## Which thickness of a film with (010) faces gives ZnCd2Te2Se (Imm2) the wanted electron affinity

The task is to find the thickness of a film with (010) faces that gives ZnCd2Te2Se (Imm2) an electron affinity of 3.62 eV within 0.02 eV. Each run is a PBEsol calculation in GPAW. These runs start from structures that had already been relaxed with LDA. Calculations can only be done at 4.3, 6.5, 8.7 and 10.9 Å.

The first run, at 10.9 Å, gives 4.01 eV. The first result, taken at the outermost setting, exceeded the target. The search can only move one way from there, so 6.5 Å followed, giving 3.94 eV. The last step helped but did not go far enough. At 4.3 Å, further in the same direction, the result is 3.63 eV. That meets the target within the tolerance, and the search ends there.

Here are all the runs described above, in the order they were made:

| thickness (Å) | electron affinity (eV) |
|---|---|
| 10.9 | 4.01 |
| 6.5 | 3.94 |
| 4.3 | 3.63 |